# The ionisation energy of films with (11-20) faces: a targeted search

Which of 12 films with (11-20) faces has an ionisation energy of 6.754 eV, within 0.100 eV? We answer this by calculating one candidate at a time with HSE06@PBE in GPAW 26.7.0. We took the crystal structures from an earlier relaxation with r2SCAN.

The table below lists the band gap of each candidate, known from earlier calculations.

| candidate | crystal structure | film | band gap (eV) |
|---|---|---|---|
| RbYS2(11-20) | R-3m | 4.1 Å | 4.02 |
| AlSb(11-20) | wurtzite | 8.7 Å | 1.86 |
| NaTaN2(11-20) | R-3m | 4.7 Å | 1.73 |
| AlInAs2(11-20) | R3m | 6.3 Å | 1.06 |
| ZnHgSeS(11-20) | P3m1 | 4.1 Å | 3.03 |
| Na2PtC2(11-20) | P-3m1 | 9.1 Å | 0.85 |
| Na2PdC2(11-20) | P-3m1 | 4.5 Å | 2.02 |
| CdZnS2(11-20) | R3m | 11.8 Å | 2.81 |
| Cs2PtC2(11-20) | P-3m1 | 11.5 Å | 1.56 |
| Cd2PI(11-20) | P3m1 | 8.7 Å | 2.06 |
| BaCd2P2(11-20) | P-3m1 | 8.9 Å | 1.35 |
| KIO3(11-20) | R3m | 6.2 Å | 4.78 |

For films with (11-20) faces, earlier results indicate that the ionisation energy is mostly higher when the band gap is larger. The next candidate is chosen with this in mind. We begin with AlSb(11-20). Result: 5.366 eV. The value falls short of the target. A candidate with a larger band gap is ZnHgSeS(11-20) (3.03 eV), and its result is 6.656 eV. That meets the target of 6.754 eV, so the search stops with this crystal.